## Cu2IN (I-4m2): the pressure required for a given change in volume per atom

What pressure brings the change in volume per atom of Cu2IN (I-4m2) to -6.1 %, within 0.3 %? This was settled by calculations with PET-OMAD-S, using UPET. The answer has to be looked for among 2, 4, 6 and 8 GPa, since runs are possible at these settings only.

The search was started at 4 GPa, where -4.5 % was obtained. Too high a value was obtained, and one run does not show which way to go. A second run at 2 GPa gave -2.4 %. The last two runs, joined by a straight line, reach the target at about 5.5 GPa. The run at 6 GPa, the nearest available setting, gave -6.3 %. With this result the target of -6.1 % is reached within the tolerance, and the search was ended after three runs.

All runs described above are listed below in the order in which they were made.

\begin{tabular}{lr}
\hline
pressure (GPa) & change in volume (\%) \\
\hline
4 & -4.5 \\
2 & -2.4 \\
6 & -6.3 \\
\hline
\end{tabular}